Which of 12 crystals that contain cadmium has a volume per atom of 14.70 Å³, within 0.40 Å³? Candidates were calculated one at a time with r2SCAN in VASP. Known values of the mean atomic mass for the candidates were as follows:

```
candidate            mean atomic mass (u)
Cd3Se2S (R3)                           88
Cd4P6ICl (C2)                          66
Zn3Cd3Te4S2 (Pm)                       92
Cd3TeS2 (Cmc2_1)                       88
Cd3Pb (Cu3Au type)                    136
CdHg3TeSeS2 (Amm2)                    123
Cd2NF (P-3m1)                          64
Rb5Cd2As3 (I4/mmm)                     88
Cd4TeS3 (P-4m2)                        84
CdCu2GeSe2S2 (C2)                      67
Cd4SeS3 (P-43m)                        78
ZnCd2Hg3Te3Se3 (Cm)                   126
```

Previous results for crystals that contain cadmium indicated that the volume per atom mostly rose with the mean atomic mass, those with a higher mean atomic mass having a larger volume per atom. The search followed this.

The search began with Zn3Cd3Te4S2, which gave 28.43 Å³. The value was above the target. A lower mean atomic mass was needed, and Cd2NF, at 64 u, gave 14.73 Å³. That result was within the tolerance, and the search among the crystals ended with this one.